## A screen of crystals of space group P4_2nm by band gap

Using PBEsol in VASP, we calculate the band gap of 8 crystals of space group P4_2nm one by one until one reaches 0.51 eV, within 0.10 eV. Previous calculations provide the volume per atom of each candidate. They are listed in the table below.

```
candidate  volume per atom (Å³)
ZrCuTeO6                   11.7
TaNbMnO6                   11.6
TaNbGeO6                   12.2
CdB2H8                      9.1
TaNbZnO6                   11.4
TiNbAlO6                   10.3
MgB2H8                      8.3
MgTaNbO6                   11.4
```

Earlier data on crystals of space group P4_2nm show a tendency that helps here. Those with a larger volume per atom mostly have a smaller band gap, and the next candidate is chosen accordingly. We begin with MgB2H8. Its band gap comes out as 5.10 eV. Because this is too high, we try ZrCuTeO6, which has a larger volume per atom (11.7 Å³), and obtain 0.00 eV. That is too low, so the next candidate has a smaller volume per atom: MgTaNbO6, with 11.4 Å³. It gives 2.50 eV. Joining the last two results by a straight line, the target falls at a volume per atom of roughly 11.6 Å³. Among those left, TaNbMnO6 with 11.6 Å³ is nearest, and its result is 0.55 eV. The search ends with this crystal, after four runs.